## Searching crystals that contain tin for a wanted minimum direct gap

We looked for a crystal with a minimum direct gap of 1.434 eV, give or take 0.100 eV, among 13 crystals that contain tin. Candidates were calculated one by one with PBE in GPAW 26.7.0.

The table below lists the volume per atom of each candidate, as found in earlier calculations.

| candidate | structure | volume per atom (Å³) |
|---|---|---|
| SnSiO4 | C222_1 | 17.41 |
| Ge2Sn4Te5Se | P3m1 | 30.52 |
| HfGe2SnO8 | I-4m2 | 12.00 |
| Sn2PbTe3 | P-3m1 | 33.52 |
| BaSnF4 | P2_1 | 19.75 |
| SnSe2 | Fd-3m | 28.04 |
| ZrSnPb2O6 | I4/m | 14.10 |
| TiSnO4 | Pmn2_1 | 11.59 |
| Li2ZnSnSe4 | I-4 | 25.52 |
| Sr2TiSnO6 | Amm2 | 13.16 |
| ZrHfSn2O8 | I-4 | 11.66 |
| RbSnIBr2 | P4/mmm | 43.14 |
| Sr2TiSnO6 | P4/mbm | 12.92 |

The choice is guided by earlier results for crystals that contain tin, where the minimum direct gap is mostly smaller when the volume per atom is larger.

First up is Sn2PbTe3. Its minimum direct gap comes out at 0.269 eV.

That is too low, so next comes a crystal with a smaller volume per atom: Li2ZnSnSe4, at 25.52 Å³. It gives 1.499 eV.

That fits, so the search stops with this crystal.